Which biaxial strain in the (001) plane gives Ta (bcc) a volume per atom of 17.74 Å³? A deviation of up to 0.01 Å³ is accepted. The volume per atom is calculated with PBEsol in the unnamed code. The choice of setting is limited to -1, -0.5, 0, +0.5 and +1 %.

A first calculation at 0 % gives 17.67 Å³. The result is too low, and stretching a crystal usually gives it more volume. So +1 % is the next setting. It yields 17.81 Å³.

Assuming a straight line through the last two runs, the target falls at about +0.50 %. The nearest setting, +0.5 %, gives 17.74 Å³. That is within the tolerance, so no further run is needed. Total: three runs.